# Search among crystals that contain oxygen for a given Young's modulus

This search covers 11 crystals that contain oxygen, and the aim is a Young's modulus of 220.8 GPa within 8.0 GPa. Candidates are calculated one by one with PBE in SIESTA 5.4.2.

Each candidate's formation energy, known from earlier calculations, appears in the following table.

| candidate | structure | formation energy (eV/atom) |
|---|---|---|
| LiOsO3 | R-3c | -1.480 |
| KNbO3 | cubic perovskite | -2.583 |
| TaCd2BiO6 | R-3 | -1.839 |
| KTaO3 | cubic perovskite | -2.733 |
| Na2TaNbO6 | P4/mmm | -2.634 |
| KNaO | half-Heusler | -1.125 |
| Sc2BiBrO4 | P4/mmm | -2.471 |
| MgHf2ZnO6 | R3 | -3.035 |
| NaLiMgC2O6 | R3 | -1.933 |
| Li2MoO4 | spinel | -2.219 |
| CdCuO2 | P-4m2 | -0.859 |

Guiding the choice is a trend seen in earlier results for crystals that contain oxygen, where a higher formation energy mostly goes with a lower Young's modulus. The first candidate is Li2MoO4, with a Young's modulus of 91.4 GPa. Since the result is below the target, the next candidate has a lower formation energy. The choice is MgHf2ZnO6 (-3.035 eV/atom), which gives 214.7 GPa. Thus the crystal being looked for is found after two runs.